A wanted lattice parameter a among crystals of space group I-42d that contain sulfur: search notes

Among 11 crystals of space group I-42d that contain sulfur, I want the one whose lattice parameter a comes to 5.21 Å within 0.02 Å. The lattice parameter a is calculated with LDA in CP2K, candidate by candidate. I already have the mean atomic mass for each of them:

```
candidate,mean atomic mass (u)
CuInS2,60.6
AgGaS2,60.4
AlAgS2,49.7
CuBS2,34.6
Mg2SeS,39.9
Zn2SeS,60.4
InAgS2,71.7
GeS2,45.6
SnS2,60.9
AlCuS2,38.7
GaCuS2,49.3
```

In earlier results for crystals of space group I-42d that contain sulfur, mean atomic masses and lattice parameters a mostly rise together, a higher mean atomic mass with a larger lattice parameter a. That guides which candidate I try. Run 1 is GaCuS2, giving 5.24 Å. Too high. I switch to a lower mean atomic mass, choosing GeS2 at 45.6 u: 5.33 Å. Against the rule of thumb, GeS2 takes me further from the target. The mean atomic mass alone does not decide it, and I go on. Since the value is too high, I pick Mg2SeS, whose mean atomic mass is lower at 39.9 u. Result: 5.78 Å. For Mg2SeS the value went the wrong way despite its mean atomic mass, so the rule of thumb does not hold every time. The search continues. Since the value is too high, I pick CuBS2, whose mean atomic mass is lower at 34.6 u. Result: 4.90 Å. Drawing a straight line through the last two points, I expect the target near a mean atomic mass of 36.5 u. I take AlCuS2 (38.7 u) and get 5.21 Å. This is the crystal sought. Search finished after five runs.